**Searching over biaxial strain in the (010) plane for a target density in Si3Ge3N8 (Pm)**

The task is to find the biaxial strain in the (010) plane at which Si3Ge3N8 (Pm) has a density of 4.21 g/cm³. A result within 0.01 g/cm³ counts. We use PBEsol in GPAW. Our choice is limited to 0, +0.75, +1.5 and +2.25 %. Any other setting is outside what we can compute.

Run one, at 0 %, gives 4.26 g/cm³. Physics tells us that stretching a crystal usually lowers its density. The value is too high, so we step to +1.5 %. The result is 4.17 g/cm³. A linear estimate gives about +0.83 %. We pick +0.75 %, the closest available setting. The run gives 4.21 g/cm³. This is within the tolerance, and the search ends. In total we made three runs.

Here is the full list of runs. The order is the order of calculation.

```
strain (%)  density (g/cm³)
0                      4.26
1.5                    4.17
0.75                   4.21
```